Among 10 crystals that contain boron, we look for one with an effective hole mass of 1.2 mₑ, within 0.1 mₑ. Each candidate is calculated in turn with WC in GPAW 26.7.0. All structures were taken after a relaxation with r2SCAN.

For each candidate, the minimum direct gap is already known from previous calculations:

| candidate | structure | minimum direct gap (eV) |
|---|---|---|
| LuScB2S6 | R-3 | 1.939 |
| B2PN | Pmn2_1 | 0.743 |
| GaB2Sb2As | Imm2 | 1.234 |
| AlB2SbP2 | P3m1 | 0.658 |
| CuBSeS | P-4 | 1.513 |
| Ba2CaB2O6 | R-3m | 4.200 |
| Ba2ZnB2O6 | R-3m | 3.610 |
| InCu2BTe4 | I-4 | 0.633 |
| GaB2SbP2 | P3m1 | 0.532 |
| Ba2MgB2O6 | R-3m | 4.724 |

Among crystals that contain boron, a larger minimum direct gap has mostly gone with a larger effective hole mass in earlier results, and the search uses this.

The calculation for Ba2CaB2O6, the first candidate, gives 1.5 mₑ. Since the value exceeds the target, LuScB2S6 follows, with a smaller minimum direct gap of 1.939 eV. It yields 0.6 mₑ. A straight line through the last two results puts the target at a minimum direct gap of about 3.446 eV. Of the remaining candidates, Ba2ZnB2O6 comes nearest, with 3.610 eV, and it gives 1.2 mₑ. The search stops here, since this crystal meets the requirement. It took three runs.